A search over biaxial strain in the (001) plane for a target density in TaVO5 (P2_1/m)

We want to find the biaxial strain in the (001) plane at which TaVO5 (P2_1/m) has a density of 5.581 g/cm³, to within 0.010 g/cm³. The calculations are done with PET-MAD-S 1.6 in UPET 0.3.1. No settings other than -1.2, 0, +1.2 and +2.4 % can be used for a run.

The starting point is 0 %, with a result of 5.740 g/cm³. Known from physics: stretching a crystal usually lowers its density. With the current value too high, the search moves to +1.2 % and obtains 5.663 g/cm³. The last two runs, joined by a straight line, point to roughly +2.5 %. At +2.4 %, the nearest setting available, the result is 5.586 g/cm³. This lies within the tolerance around the target of 5.581 g/cm³, so the search ends after three runs.